This page follows a search among 9 single layers for a net spin moment per atom of 0.10 μB, within 0.02 μB. Each candidate gets its own revPBE calculation in GPAW. We take the structures from an earlier relaxation with PBE.

Previous calculations supply the density of states near the Fermi level for all candidates. We list them here.

| candidate | DOS within 0.2 eV of the Fermi level (states/eV per atom) |
|---|---|
| VMo2S6 | 0.33 |
| V2SbPSe6 | 0.78 |
| VWSe2S2 | 0.41 |
| Hf2VS6 | 0.49 |
| V2WS6 | 0.48 |
| CoNiTeSe | 0.94 |
| Ti2ReSn2Se10 | 0.53 |
| CoCuTeSe | 0.86 |
| VSnSe3S | 0.46 |

Earlier results for single layers show that those with a higher density of states near the Fermi level mostly have a larger net spin moment per atom. We use this to guide the choice.

1. The first candidate is VWSe2S2, and its net spin moment per atom comes out as 0.02 μB.
2. Too low, so we pick Hf2VS6, with a higher density of states near the Fermi level of 0.49 states/eV per atom, and get 0.11 μB.

The search therefore ends with this crystal as the one we are looking for.